# Finding the pressure that gives Cs2AgBiIBr5 (I4mm) a chosen mean nearest-neighbour distance

At what pressure does the mean nearest-neighbour distance of Cs2AgBiIBr5 (I4mm) reach 2.90 Å, to within 0.01 Å? We answer this with calculations using PBEsol in Quantum ESPRESSO 7.5. Calculations can only be run at the following settings: 0, 2, 4 and 6 GPa.

At 2 GPa, the first calculation gives 2.95 Å.

Our value is too high. It is known that pressure usually brings the atoms closer together, so the search continues with 4 GPa. This gives 2.90 Å. As this falls within the tolerance, we stop the search, having made two runs in total.